This section looks for the strain along [010] under uniaxial stress at which the uniaxial stress of NiCu2Sn (Amm2) comes to -3.3 GPa (to within 0.3 GPa). The calculations use PBEsol in VASP 6.6.1. A run may be requested at -2.4, -1.2, +1.2 and +2.4 %, but not at any other setting.

The search starts at -1.2 %. The result there is -1.6 GPa. The current value is too high. It is known that more stretching needs more tensile stress, so the appropriate next step is -2.4 %, for which the value is -3.5 GPa.

Since this is close enough to -3.3 GPa, the search ends at this point. To reach -3.3 GPa exactly, interpolation between the runs suggests a setting of about -2.27 %.